### Selecting a crystal from crystals of space group Cm by its Young's modulus

The question in this part is which of 15 crystals of space group Cm has a Young's modulus of 134 GPa, within 10 GPa, where the Young's modulus is calculated for one candidate at a time with PET-MAD-S 1.6 in UPET.

The volume per atom of each candidate is already known from earlier calculations and is listed in the table below.

| candidate | volume per atom (Å³) |
|---|---|
| TaVCN | 10.1 |
| Mg4TeS3 | 25.2 |
| Al4Sb2AsP | 25.3 |
| TaW2Mo2 | 16.2 |
| YScN2 | 13.0 |
| AlGa5As3P2N | 19.6 |
| Cu2HgSiSeS3 | 20.0 |
| Nb3AsP2 | 16.5 |
| Al3B5As4N4 | 13.5 |
| In5As2P3 | 26.8 |
| Ba3CdSiGe4 | 27.4 |
| Zn2Cd4Te3Se3 | 29.7 |
| MgZnHg6Se2S6 | 25.7 |
| Si3Ge3PbC | 19.9 |
| In5Sb2As3 | 30.9 |

Among crystals of space group Cm, previous results suggest that when the volume per atom is larger, the Young's modulus is mostly lower, so this relation was used to select candidates. The search begins with Cu2HgSiSeS3, for which the calculation gives 71 GPa. Since the result is too low, I chose a crystal with a smaller volume per atom next, namely Nb3AsP2 (16.5 Å³), and it gives 244 GPa. From a linear estimate based on the last two results, the target lies at a volume per atom of about 18.7 Å³. I therefore chose AlGa5As3P2N, the nearest remaining candidate with 19.6 Å³, which gives 125 GPa. That is within the tolerance, which identifies this crystal as the one being searched for.